Here, 14 crystals of three elements are candidates for an effective hole mass of 1.8 mₑ, with a tolerance of 0.1 mₑ. Their effective hole masses are calculated singly with RPBE, run in GPAW 26.7.0, until one fits. The atomic positions and cell shapes come from a prior relaxation at the PBE level. For each candidate, the minimum direct gap is already known from previous calculations:

| candidate | minimum direct gap (eV) |
|---|---|
| Al4GaSb5 (I-4) | 1.042 |
| AlGa3O6 (Cm) | 2.595 |
| Rb3Au3Sb2 (R-3m) | 1.318 |
| Mg3ZnO4 (Imm2) | 2.851 |
| TiSiC2 (P6_3mc) | 1.047 |
| PbZrO3 (Amm2) | 2.979 |
| ZrSi5C6 (P3m1) | 1.025 |
| ZnPbTe2 (R3m) | 1.461 |
| Al3AsP2 (Pmn2_1) | 1.396 |
| Zn3CdO4 (Cm) | 0.416 |
| YTaO4 (P-4m2) | 2.843 |
| GeSnO3 (Amm2) | 2.205 |
| MgCd2O3 (P3m1) | 0.416 |
| Ga5AsP4 (Imm2) | 1.390 |

Among crystals of three elements, previous calculations indicate that a larger minimum direct gap usually goes with a larger effective hole mass. This trend informs which candidate to examine next. The first calculation, for AlGa3O6, yields 3.4 mₑ. The last result lies above the target, which points to a crystal with a smaller minimum direct gap. TiSiC2, at 1.047 eV, produces 0.7 mₑ. A linear estimate from the last two results gives a minimum direct gap of about 1.678 eV. ZnPbTe2 is nearest among those left. Its minimum direct gap is 1.461 eV, and it gives 0.4 mₑ. Contrary to expectation, ZnPbTe2 lies further from the target. The minimum direct gap alone does not decide the outcome, and the search goes on. Since the value is too low, the next candidate should have a larger minimum direct gap. GeSnO3, with 2.205 eV, gives 1.8 mₑ. With this value close to 1.8 mₑ, the search has found its crystal after four runs.